We look for a crystal among 9 crystals that contain iron whose bulk modulus is 187 GPa, to within 4 GPa. Each candidate is calculated separately with SevenNet-l3i5, using SevenNet. The table below lists the volume per atom of each candidate, known from earlier calculations.

\begin{tabular}{lrr}
\hline
candidate & structure & volume per atom (Å³) \\
\hline
Fe2Ni & I4/mmm & 11.6 \\
Fe3Co10Pt & P3m1 & 11.1 \\
Cr4FeCoB4 & P4/m & 8.9 \\
Ta9FeCoS6 & P-6 & 18.2 \\
Mn4FeNiB4 & C2/m & 9.0 \\
Fe5CuPd2N2 & I4/mmm & 11.6 \\
MnAlFe2 & Heusler & 11.5 \\
FeCoNiPd & Pmmm & 12.3 \\
Fe2SnPb3 & Fmm2 & 21.6 \\
\hline
\end{tabular}

Earlier results for crystals that contain iron show that those with a larger volume per atom mostly have a lower bulk modulus. This guides the choice of the next candidate. The first candidate is Fe2Ni. Its bulk modulus comes out as 166 GPa. Too low. The next candidate should have a smaller volume per atom, so we take Fe3Co10Pt, whose volume per atom is 11.1 Å³. Result: 83 GPa. Fe3Co10Pt does not follow the rule of thumb: its result lies further from the target. This shows that the volume per atom is not all that matters. The search continues. We are below the target and go to a smaller volume per atom: the calculation for Cr4FeCoB4, with a volume per atom of 8.9 Å³, yields 306 GPa. A straight line through the last two results puts the target at a volume per atom of about 10.1 Å³. Of the remaining candidates, Mn4FeNiB4 (9.0 Å³) comes nearest. It gives 190 GPa. That meets the target of 187 GPa, so the search stops with this crystal.